**Screening crystals of space group R-3m by density of states near the Fermi level**

Which of 12 crystals of space group R-3m reaches a density of states near the Fermi level of 0.54 states/eV per atom, within 0.03 states/eV per atom? We answer this with PBEsol in ABINIT 10.8.3, calculating one candidate at a time. The following table lists the mean nearest-neighbour distance for each candidate, taken from earlier calculations.

```
candidate  mean nearest-neighbour distance (Å)
WMo                                      2.701
GaAuO2                                   2.016
CoCu                                     2.465
LiAu                                     2.707
InP3                                     2.318
ScGaP2                                   2.575
In                                       3.158
Li                                       3.047
FeNi                                     2.476
LuY                                      3.445
AlNi                                     2.481
HfTaC2                                   2.246
```

This trend holds for crystals of space group R-3m in earlier results: as the mean nearest-neighbour distance gets larger, the density of states near the Fermi level mostly gets higher. It guides which candidate comes next.

For GaAuO2, the first candidate, the calculation yields 0.08 states/eV per atom.

To raise the value, the next candidate is AlNi, with a larger mean nearest-neighbour distance of 2.481 Å. It gives 0.39 states/eV per atom.

The last two results, joined by a straight line, point to a mean nearest-neighbour distance of about 2.706 Å. Of the candidates left, LiAu lies closest with 2.707 Å. It gives 0.30 states/eV per atom.

The rule of thumb fails for LiAu, whose result moves away from the target. Other factors besides the mean nearest-neighbour distance matter. Since the value is too low, we move to a larger mean nearest-neighbour distance and calculate Li (3.047 Å), which yields 0.49 states/eV per atom.

From a straight line through the last two points, the target lies at a mean nearest-neighbour distance near 3.136 Å. The nearest remaining crystal, In at 3.158 Å, returns 0.52 states/eV per atom.

That matches the target of 0.54 states/eV per atom within the tolerance, and the search ends after five runs.